### Selecting from crystals of space group Cc that contain arsenic by formation energy

We search 12 crystals of space group Cc that contain arsenic for a formation energy of −0.17 eV/atom, within 0.02 eV/atom, calculating one candidate at a time with PBEsol in VASP 6.6.1. For each candidate, the mean atomic mass is known in advance, as the following table shows.

| candidate | mean atomic mass (u) |
|---|---|
| GaIn2AsP2 | 72.71 |
| CdAgAsS3 | 65.23 |
| Al3AsP2 | 36.30 |
| In3AsP2 | 80.22 |
| Ga3AsP2 | 57.67 |
| In2CdSnAs3P | 89.56 |
| Al3InAs4 | 61.93 |
| Ga3As2P | 65.00 |
| AlSbAsP | 63.66 |
| Nb3AsP2 | 69.26 |
| Ga3Sb2As | 87.94 |
| Mg2In4SbAs | 88.07 |

To decide which candidate to try, we rely on earlier results for crystals of space group Cc that contain arsenic, in which those with a higher mean atomic mass mostly also have a higher formation energy.

The first candidate is GaIn2AsP2, whose formation energy comes out at −0.25 eV/atom. Since the result is below the target, we turn to a crystal with a higher mean atomic mass, namely Ga3Sb2As (87.94 u). It gives −0.17 eV/atom. The search is thus finished after two runs, since this crystal is the one we set out to find.